Among 13 crystals of three elements, the workflow seeks one with a minimum direct gap within 0.10 eV of 1.51 eV, calculating the minimum direct gap with PBE0 in PySCF for one candidate at a time. The structures were relaxed beforehand with PBE+D3(BJ). The following table gives the mean atomic mass of every candidate, known in advance.

| candidate | mean atomic mass (u) |
|---|---|
| Cd2AsI (R3m) | 106.66 |
| HfSnS4 (P-3m1) | 70.91 |
| WMoSe4 (P-6m2) | 99.28 |
| WTeS (P-3m1) | 114.50 |
| MoSeS (P-6m2) | 68.99 |
| AlBN2 (P-6m2) | 16.45 |
| Cd2AsBr (R3m) | 94.91 |
| AlB3N4 (P-6m2) | 14.43 |
| VBiC2 (P6_3mc) | 70.99 |
| W2SeS3 (P3m1) | 90.47 |
| W2Se3S (P3m1) | 106.11 |
| Cd2PI (R3m) | 95.67 |
| Al4Se3S (P3m1) | 47.11 |

In earlier results on crystals of three elements, mean atomic masses and minimum direct gaps mostly move in opposite directions, a higher mean atomic mass going with a smaller minimum direct gap. The search relies on this. Starting with Al4Se3S, the result is 3.80 eV. The result lies above the target, so the search moves to a higher mean atomic mass. Cd2AsI, at 106.66 u, gives 1.08 eV. From a straight line through the last two runs, the target lies near a mean atomic mass of 97.25 u. Cd2PI (95.67 u) is nearest among the rest and gives 1.47 eV. This crystal is the one sought, and the search ends.